## Searching among crystals of space group Cmcm for a chosen mean nearest-neighbour distance

This search asks which of 14 crystals of space group Cmcm reaches a mean nearest-neighbour distance of 2.346 Å, with a tolerance of 0.050 Å. The calculations use r2SCAN in the unnamed code and treat the candidates one by one. For each candidate the mean atomic mass is known in advance, as the following table shows.

```
candidate  mean atomic mass (u)
ScSi                       36.5
TlAgTe                    146.6
MgZnAg                     65.9
ZnGe2O5                    36.3
BaSr2O3                    60.1
VGa                        60.3
Al2SiO5                    20.3
Si                         28.1
TiGe2                      64.4
In                        114.8
NbV2C                      51.7
Nb3Mo                      93.7
Li2Al                      13.6
BiPO4                      50.7
```

To choose among the candidates, we rely on earlier results for crystals of space group Cmcm. In those, a higher mean atomic mass has mostly been accompanied by a larger mean nearest-neighbour distance.

A first calculation for Nb3Mo gives 2.779 Å.

The result is too high. Following our rule, we turn to BaSr2O3, which has a lower mean atomic mass of 60.1 u, and obtain 2.557 Å.

A linear estimate from the last two results gives a mean atomic mass of about 28.2 u. The closest remaining candidate is Si, at 28.1 u. The result is 2.343 Å.

That is close enough to 2.346 Å, which makes this crystal the one we wanted. We needed three runs to find it.